This section records a search for the pressure at which the maximum zone-centre phonon frequency without LO shift of CdCl2 (R-3m) equals 250 cm⁻¹ to within 2 cm⁻¹. All runs used PBE+D3(BJ) in Quantum ESPRESSO. Only the settings 0, 1.5, 3 and 6 GPa are open to calculation here.

A first calculation at 1.5 GPa gives 237 cm⁻¹. Since the result is too low and one run cannot show the direction, I ran a second calculation at 3 GPa. The result is 250 cm⁻¹. I accepted this value, since it lies within the tolerance, and made no further runs.